The question here: at what biaxial strain in the (0001) plane does the mean nearest-neighbour distance of VMo3N4 (P-3m1) reach 2.1424 Å, within 0.0010 Å? We answer it with PET-OMat-S calculations in UPET. Only the settings -1, 0, +1 and +2 % can actually be computed here.

The first run, at +1 %, gives 2.1508 Å.

We are too high at the moment. Recall that stretching a crystal usually moves its atoms apart. Following that, we try 0 % next, which gives 2.1430 Å.

This lands close enough to 2.1424 Å, and we stop.